# Searching over the strain along [11-20] under uniaxial stress for a target transverse strain in NbMoS4 (P-6m2)

At what strain along [11-20] under uniaxial stress does the transverse strain of NbMoS4 (P-6m2) reach 0.168 %, to within 0.020 %? We answer this with calculations using PBE+D3(BJ) in VASP. The set of available settings is limited to -1, -0.5, +0.5 and +1 %.

At -0.5 %, the first calculation gives 0.092 %.
The current value is too low, and a crystal that is stretched in one direction usually shrinks across it. This points towards -1 %, where the result is 0.181 %.
This is within the tolerance, so the search stops here.